We looked for the pressure at which Cu3Ag3Sn2 (R3m) has a volume per atom of 15.36 Å³, to within 0.04 Å³, using PBEsol in VASP. The possible settings were 0, 1.5, 3, 4.5 and 6 GPa, and runs were restricted to these.

Starting at 0 GPa, we obtained 16.12 Å³. Because pressure lowers the volume per atom and the last result was too high, the next setting followed directly: 1.5 GPa. Its run gave 15.91 Å³.

Following a straight line through the last two points, the target should be reached near 5.4 GPa. We used 6 GPa, the nearest available setting, and obtained 15.37 Å³. That result met the target of 15.36 Å³, and no further runs were made.